## Setting the volume per atom of VAs (Pnma) by means of the biaxial strain in the (010) plane

I searched for the biaxial strain in the (010) plane at which the calculated volume per atom of VAs (Pnma) equals 15.8 Å³ within 0.1 Å³. All runs used MACE-MPA-0 in MACE. I could run the calculations only at the following settings: 0, +1, +2 and +3 %.

The starting point was 0 %, where the value came out as 15.2 Å³. It is known that stretching a crystal usually gives it more volume. Because the current value was too low, this pointed to +2 % as the next setting, and the run there gave 15.6 Å³.

According to a linear estimate, the target lies at about +3.0 %. The run at +3 %, as close to this as the settings allow, gave 15.8 Å³. The result meets the target of 15.8 Å³ within the tolerance, which ended the search after three runs.